Here there are 12 point defects in crystals that contain sulfur, and the goal is the one whose change in volume per atom comes to 0.445 %, within 0.100 %. Each candidate is calculated separately with SevenNet-l3i5, using SevenNet. Earlier calculations provide the distance to the site's neighbours for all of the candidates, collected in this table:

| candidate | crystal structure | defect | mean distance to neighbours (Å) |
|---|---|---|---|
| RuGeS | Pmn2_1 | Al-doped, cell of 24 atoms | 2.50 |
| MgZn2HgS4 | P3m1 | 25% N | 2.22 |
| CrCuS2 | R3m | Ni-doped, cell of 28 atoms | 2.25 |
| ZrSn3S8 | R-3m | Cl-doped, cell of 48 atoms | 2.80 |
| Mg2SeS | P3m1 | Cl-doped, cell of 32 atoms | 2.64 |
| Hg2SeS | P3m1 | Al-doped, cell of 32 atoms | 2.42 |
| Sn2SeS | R-3m | 14.3% Cl | 3.11 |
| Pb4SeS3 | Cmmm | 6.25% Al, +1.5% biaxial strain in the (001) plane | 2.65 |
| CdAg2SnSe2S2 | Fmm2 | 25% Zn | 2.46 |
| Ga2CuAsS2 | I-4m2 | In-doped, cell of 30 atoms | 2.57 |
| Zn3Al2S6 | R3 | Ga-doped, cell of 33 atoms | 2.34 |
| Ge2TeS | Pm | Al-doped, cell of 32 atoms | 2.31 |

What guides the choice is a trend in earlier results for point defects in crystals that contain sulfur: where the distance to the site's neighbours is larger, the change in volume per atom is mostly larger too. Beginning with Sn2SeS with 14.3% Cl, we get a change in volume per atom of 1.331 %. The value lies above the target. A crystal with a smaller distance to the site's neighbours should help, so Pb4SeS3 with 6.25% Al (2.65 Å) is next, giving -0.238 %. Following a straight line through the last two results lands at a distance to the site's neighbours near 2.85 Å. Cl-doped ZrSn3S8, at 2.80 Å, is the nearest remaining match, and it gives 0.631 %. If you put the results up on the board next to the rule that guided the search, they say the distance to the site's neighbours of the crystal we are looking for ought to lie between 2.65 Å and 2.80 Å. When we check the candidates we have not tried yet, though, none of them lands in that range. The nearest result was 0.631 %, which came from Cl-doped ZrSn3S8.